Li2MgPb (P6_3/mmc): solving for the biaxial strain in the (10-10) plane that yields a given volume per atom

We want to find the biaxial strain in the (10-10) plane at which Li2MgPb (P6_3/mmc) has a volume per atom of 22.2 Å³, give or take 0.1 Å³. The runs use r2SCAN in VASP. The settings available for a run are -2.4, -1.2, 0, +1.2 and +2.4 %, and nothing in between.

To begin, we calculate at 0 %. The result is 22.7 Å³. So far the value is too high, and stretching a crystal usually gives it more volume. That points to -2.4 % as the next setting, and it gives 21.8 Å³.

A linear estimate from the last two runs suggests -1.3 %. The nearest setting on offer is -1.2 %, and it gives 22.3 Å³. That is close enough to 22.2 Å³, and the search ends after three runs.